**The maximum zone-centre phonon frequency without LO shift of Mg3ZnO4 (P4/mmm) as a function of pressure: search for the target value**

At which pressure does the maximum zone-centre phonon frequency without LO shift of Mg3ZnO4 (P4/mmm) come to 599 cm⁻¹, within 4 cm⁻¹? This is answered by MACE-MPA-0+D3(BJ) calculations carried out in MACE. The settings available for runs are limited to 0, 2.5, 5 and 10 GPa.

A first run is made at 10 GPa, giving 607 cm⁻¹. The opening run at the outermost setting gave too high a value. The search was accordingly continued on the only side left, with 5 GPa, for which 587 cm⁻¹ was obtained. The search ends without a match. The results for 5 GPa and 10 GPa, which are adjacent settings, bracket 599 cm⁻¹, yet both fall outside the tolerance. 10 GPa comes closest, at 607 cm⁻¹. Linear interpolation places the target at roughly 8.0 GPa.